Search over pressure for a prescribed mean nearest-neighbour distance in Nb (bcc)

The aim is to find the pressure at which the mean nearest-neighbour distance of Nb (bcc) equals 2.8347 Å to within 0.0010 Å. Calculations were performed with vdW-DF-cx in Quantum ESPRESSO 7.5. The computed settings are restricted to 0, 2, 4 and 6 GPa.

The initial calculation at 6 GPa yields 2.8053 Å. The result is too low. The side of the next step is fixed by the fact that pressure usually brings the atoms closer together, and the run at 4 GPa gave 2.8147 Å. A straight line through the last two runs reaches the target at about -0.3 GPa. The nearest available setting is 0 GPa, which gives 2.8348 Å. This is within the tolerance, and the search ends after three runs.